Using VASP 6.6.1 with MVS, I went through 8 crystals that contain sulfur one at a time to find one with an effective electron mass of 0.49 mₑ, within 0.01 mₑ. These runs start from structures that HSE06 had already relaxed.

Earlier calculations give the band gap of every candidate, listed below.

| candidate | structure | band gap (eV) |
|---|---|---|
| Ag3Te2C3SN3 | Cm | 2.7 |
| Be4SO3 | Imma | 5.1 |
| Be8S7O | Imm2 | 3.5 |
| Al2CuAuS4 | I-4 | 2.2 |
| AlAuS2 | I-42d | 1.9 |
| GeSnS4 | I-4 | 3.3 |
| Zn2SeS | P-4m2 | 2.9 |
| Ag2HgSiTe3S | Cm | 1.4 |

The choice leans on earlier results for crystals that contain sulfur, where a larger band gap has mostly meant a larger effective electron mass.

Candidate 1 is Be8S7O, with an effective electron mass of 0.63 mₑ.

That's too high, so next is a crystal with a smaller band gap: Ag3Te2C3SN3, at 2.7 eV. It gives 0.49 mₑ.

This crystal fits the target of 0.49 mₑ. The search ends here.